# Which of the crystals that contain aluminium has the required formation energy

We look among 10 crystals that contain aluminium for one with a formation energy of −0.59 eV/atom, to within 0.08 eV/atom. Each candidate is calculated separately with SevenNet-0 in SevenNet. Previous calculations provide the volume per atom for every candidate:

| candidate | structure | volume per atom (Å³) |
|---|---|---|
| Al2SiGeO7 | Cm | 10.770 |
| AlBAsN | P3m1 | 12.611 |
| Al2Ga3InSb6 | C2 | 24.898 |
| InAlN2 | Cm | 13.181 |
| TiTaAl2 | Pmmm | 16.461 |
| AlNiCu | P3m1 | 12.511 |
| AlFeCo2 | Heusler | 11.602 |
| Al2Mo | I4/mmm | 15.426 |
| MgAl2Ga2CdO8 | Imm2 | 10.831 |
| AlAuAsBr | R3m | 26.225 |

Earlier results for crystals that contain aluminium show that those with a larger volume per atom mostly have a higher formation energy. We use this to guide the choice of the next candidate. We start with TiTaAl2. It gives −0.37 eV/atom. Too high. We move to a crystal with a smaller volume per atom, namely InAlN2 (13.181 Å³), which gives −0.61 eV/atom. That meets the requirement, and this crystal is the one the search was after. The search took two runs.